## The minimum direct gap of ScGaO3 (C2/m) as a function of strain along [100] under uniaxial stress: locating a target value

At which strain along [100] under uniaxial stress does ScGaO3 (C2/m) reach a minimum direct gap of 3.62 eV, within 0.01 eV? We determine this by PBE calculations with CP2K. The crystal structures had been relaxed with PBEsol before these calculations. For this question, only the settings -3, -2, -1 and 0 % are open to us in the runs.

The first run, at 0 %, gives 3.52 eV.

The first run used a setting at one end of the available range, and its result came out too low. Only settings on one side are left to try, so the next run uses -1 %. It gives 3.56 eV.

The direction was right, but the step was too short. The next run is at -3 %, further on. It gives 3.62 eV.

With this, the target of 3.62 eV is met within the tolerance, and the search stops.